### ScInN2 (P3m1): biaxial strain in the (0001) plane needed for a given minimum direct gap

Goal: find the biaxial strain in the (0001) plane at which the minimum direct gap of ScInN2 (P3m1) reaches 1.68 eV, within 0.03 eV. Calculated with r2SCAN in GPAW 26.7.0. Geometry came from an earlier relaxation with PBEsol, not with the method used here. The available settings are 0, +1.2, +2.4 and +3.6 %. Nothing in between can be run.

Started at 0 %. Result: 1.85 eV. Too high at the first run, which sat at the edge of the settings. So we can only go one way. The next run uses +1.2 %. Result: 1.82 eV. Step helped, but too small. Continued to +3.6 %. Value: 1.24 eV. Bracketed between +1.2 % and +3.6 %. At +2.4 %: 1.69 eV. Close enough to 1.68 eV. Search done after four runs.